Here, 12 crystals that contain indium are candidates, and the task is to find one whose entropy at 298 K is 34.74 J/(K·mol of atoms), within 0.70 J/(K·mol of atoms). Entropy at 298 K is calculated for each in turn with PET-OMAD-S in UPET.

For the candidates, earlier calculations provide the volume per atom listed here.

| candidate | structure | volume per atom (Å³) |
|---|---|---|
| AlIn3Sb4 | P-43m | 33.078 |
| InBPN | R3m | 13.737 |
| Al2InAs2N | I-4m2 | 19.113 |
| ScAlIn2 | P4/mmm | 20.277 |
| Ti3InN | Pm-3m | 14.286 |
| Ga3InP4 | I-42m | 21.338 |
| GaInBP3 | P3m1 | 18.683 |
| In4AsP3 | R3m | 26.094 |
| GaInSb2 | P-4m2 | 31.512 |
| AlIn2Sb2P | I-4m2 | 29.465 |
| Al3In | Cu3Au type | 18.623 |
| Ga2InSb3 | Imm2 | 30.438 |

Guiding the choice here is a trend from earlier results for crystals that contain indium, in which a larger volume per atom mostly comes with a higher entropy at 298 K.

For the first candidate, AlIn3Sb4, the result is 41.38 J/(K·mol of atoms). Since the result is too high, In4AsP3 is chosen for its smaller volume per atom (26.094 Å³). It gives 33.64 J/(K·mol of atoms). AlIn2Sb2P follows, as its volume per atom of 29.465 Å³ is larger and the last result was too low. The result is 36.90 J/(K·mol of atoms). Across three runs, the search did not find the wanted crystal. Going by the results and the guiding rule, its volume per atom ought to be between 26.094 Å³ and 29.465 Å³. None of the untried candidates is in that range. The closest result came from In4AsP3, at 33.64 J/(K·mol of atoms).